**Search over biaxial strain in the (001) plane for a given density of Pt2Si (I4/mmm)**

For Pt2Si (I4/mmm), we look for the biaxial strain in the (001) plane at which the density equals 15.35 g/cm³ within a tolerance of 0.01 g/cm³. The answer is found by running LDA calculations in VASP 6.6.1 at several settings. Runs can be carried out at -1, -0.5, 0, +0.5 and +1 % and at no other settings.

At +1 %, the starting point, the calculation yields 15.17 g/cm³.

The value so far was too low, and since stretching a crystal usually lowers its density, the search moved to 0 %, which gave 15.29 g/cm³.

A straight line through the last two runs reaches the target at about -0.50 %. The nearest available setting is -0.5 %, and the run there gives 15.35 g/cm³.

As this lies within the tolerance of the target, the search ended at this point.